Problem: which of 15 crystals that contain manganese has an elastic constant C33 of 745.61 GPa, within 20.00 GPa? The elastic constant C33 is calculated for one candidate at a time with PBEsol in VASP. From earlier calculations we already have the volume per atom for every candidate:

| candidate | structure | volume per atom (Å³) |
|---|---|---|
| MnZn2 | P4/mmm | 16.07 |
| MnNiAs2O6 | R3m | 11.80 |
| MnFeNiPd | P4mm | 12.48 |
| BaSrMn2F12 | R-3m | 12.91 |
| MnSn2 | P4/mmm | 21.58 |
| MnAl2 | P4/mmm | 15.59 |
| SrMnSeO6 | P312 | 12.51 |
| Mn3N | P-6m2 | 8.95 |
| MnCd2 | P4/mmm | 21.10 |
| MnInBr3 | R3m | 28.91 |
| MnHg | P4/mmm | 17.20 |
| MnCr3AlGa | P4mm | 11.90 |
| MnFeTe2 | P-3m1 | 18.69 |
| Mn2CoNi | P4/mmm | 11.52 |
| MnFeNi | P3m1 | 10.17 |

Here we rely on earlier results for crystals that contain manganese, in which a larger volume per atom mostly goes together with a lower elastic constant C33.

1. The first candidate is MnFeNi, whose elastic constant C33 comes out as 547.83 GPa.
2. To bring the value up, the next candidate has a smaller volume per atom: Mn3N (8.95 Å³). It returns 746.01 GPa.

That result matches the target of 745.61 GPa, and the search stops after two runs.